Target: a strain normal to the plane of -0.924 % for OsMo3 (Pm-3n), within 0.200 %. Calculations with PET-OMat-S in UPET search over biaxial strain in the (001) plane. The search is limited to runs at -2.4, -1.2, +1.2 and +2.4 %.

The first run, at +2.4 %, gives -1.639 %.
The current value is too low. As a crystal that is stretched in a plane usually gets thinner across it, the search steps to -1.2 % and obtains 0.975 %.
A linear estimate from the last two runs puts the target near +1.4 %. The closest setting, +1.2 %, yields -0.968 %.
The result lies within tolerance, and the search is complete after three runs.